We searched for the pressure that brought the minimum direct gap of H4C8N (P-1) to 1.42 eV, to within 0.02 eV, using EV93 calculations in VASP. Before these calculations, the crystal structures had been relaxed with HSE06+D3. Only a fixed set of settings was available for the simulations: 0, 1, 2, 3 and 4 GPa.

The first run, at 0 GPa, gave 1.68 eV. Since the first run, at one end of the settings, had landed too high, the remaining candidates all lay on one side of it. The calculation at 2 GPa followed and returned 1.50 eV. A linear estimate from the last two runs put the target near 2.9 GPa, so the run was made at 3 GPa, the closest setting available. It gave 1.43 eV. This result fell within the tolerance, so no further runs were needed. In all, the search took three runs.